The task is to find which of 8 crystals of space group I4/mcm that contain tellurium has a maximum zone-centre phonon frequency without LO shift of 230.11 cm⁻¹, within 2.00 cm⁻¹. The maximum zone-centre phonon frequency without LO shift is calculated for one candidate at a time, with PET-MAD-S 1.6 in UPET. Each candidate already has a calculated mean nearest-neighbour distance. The values are as follows.

| candidate | mean nearest-neighbour distance (Å) |
|---|---|
| NaInTe2 | 3.00 |
| ZnPbTe2 | 2.88 |
| LiGaTe2 | 2.83 |
| LiInTe2 | 2.98 |
| RbInTe2 | 3.06 |
| GaInTe2 | 2.84 |
| KInTe2 | 3.05 |
| GaHgTe2 | 2.83 |

Earlier results cover crystals of space group I4/mcm that contain tellurium. In them, a lower maximum zone-centre phonon frequency without LO shift usually accompanies a larger mean nearest-neighbour distance. That trend guides which candidate comes next. The search starts with LiInTe2. The result is 191.57 cm⁻¹. Too low. The next pick is LiGaTe2, whose mean nearest-neighbour distance is smaller, at 2.83 Å. The result is 234.91 cm⁻¹. The last two results suggest, on a straight line, a mean nearest-neighbour distance of about 2.85 Å. The nearest candidate still open is GaInTe2 (2.84 Å). Its result is 229.20 cm⁻¹. This crystal is the one sought. The search ends.